The question here is at which biaxial strain in the (100) plane the in-plane stress of MoP2 (Cmc2_1) reaches -3.83 GPa, within 0.80 GPa. Calculations with r2SCAN in the unnamed code are used to answer it. Calculations can be run only at the following settings: -2, -1, +1 and +2 %.

We start at -2 %, which gives -8.61 GPa.

So far the result is too low. It is known that more stretching needs more tensile stress, and this points to -1 % as the next setting. That run gives -4.24 GPa. This meets the tolerance, and no further runs are needed.